### Screening crystals that contain aluminium by volume per atom

I searched 12 crystals that contain aluminium for a volume per atom of 15.8 Å³, allowing 0.7 Å³. The calculations were made with PBE in VASP 6.6.1, one candidate after another.

The known values of mean atomic mass for the candidates are these:

| candidate | structure | mean atomic mass (u) |
|---|---|---|
| Al5As | P-6m2 | 35.0 |
| SrAlO | P6_3mc | 43.5 |
| Al3Ga2P5 | I-4m2 | 37.5 |
| NaAl | NiAs type | 25.0 |
| Mg3Al3Pd2 | Pm-3m | 45.8 |
| NbAl6W | Fm-3m | 54.8 |
| Al8O11 | P1 | 20.6 |
| AlH6 | P4mm | 4.7 |
| SrAlO4 | I4/mmm | 29.8 |
| ScAl7N8 | P3m1 | 21.6 |
| Al4B3Sb | P4/mmm | 32.8 |
| Al4O | Cmmm | 24.8 |

To choose the next candidate, I relied on earlier results for crystals that contain aluminium: those with a higher mean atomic mass mostly show a larger volume per atom.

1. The search began with AlH6, which gave 13.3 Å³.
2. This value is too low. A higher mean atomic mass was called for, so I chose Al8O11, at 20.6 u, which gave 9.2 Å³.
3. The result for Al8O11 moved away from the target, against the rule of thumb, so the mean atomic mass is evidently not all that counts. I continued the search nonetheless. As the value was too low, I moved to Al4B3Sb, whose mean atomic mass of 32.8 u is higher. It gave 15.1 Å³.

The search can stop here, as this crystal matches the target value, 15.8 Å³.